I wanted to find out which of 10 crystals that contain lead had a volume per atom of 14.41 Å³, within 0.70 Å³. The candidates were calculated one at a time with LDA in GPAW 26.7.0. The known mean atomic mass of the candidates is listed in the next table.

```
candidate	structure	mean atomic mass (u)
Sn3PbTe2Se2	I4/mmm	122.1
PbS	NiAs type	119.6
PbTiO3	Amm2	60.6
SiSn2Pb	R3m	118.2
Ba3Pb2	P4_32_12	165.3
BaCaPb2O6	P4/mmm	68.8
ScNbPb2O6	Amm2	64.8
YCdPb	half-Heusler	136.2
HfPbO3	R3m	86.7
PbClF	P4/nmm	87.2
```

The choice was guided by earlier results for crystals that contain lead, in which a higher mean atomic mass was mostly found together with a larger volume per atom. The first candidate was PbS, with a calculated volume per atom of 25.16 Å³. To bring the value down, a candidate with a lower mean atomic mass was needed. The choice was HfPbO3, at 86.7 u, and its result was 13.85 Å³. Since this was close enough to 14.41 Å³, this crystal was the one looked for and the search ended after two runs.